For Sr2BiAsO6 (I4/m), the biaxial strain in the (001) plane is to be found at which the effective electron mass equals 0.490 mₑ within 0.007 mₑ. To this end, a series of calculations is performed in VASP with PBE. Runs were possible at -4.5, -3, -1.5 and 0 % only, and the discussion below is confined to these settings.

At -3 %, the initial calculation yields a value of 0.503 mₑ. Because the value is too high and one run does not show which way to move, a second setting, -4.5 %, is tried. The result there is 0.550 mₑ.

The value moved away from the target, so the next calculation is made on the opposite side, at -1.5 %. It gives 0.467 mₑ. The search ends without a setting that meets the tolerance. The settings -3 % and -1.5 % are adjacent, and their results enclose the target of 0.490 mₑ, but both lie outside the permitted deviation. The closest result is that of -3 %, namely 0.503 mₑ. Interpolating linearly between the two gives an estimate of about -2.5 %.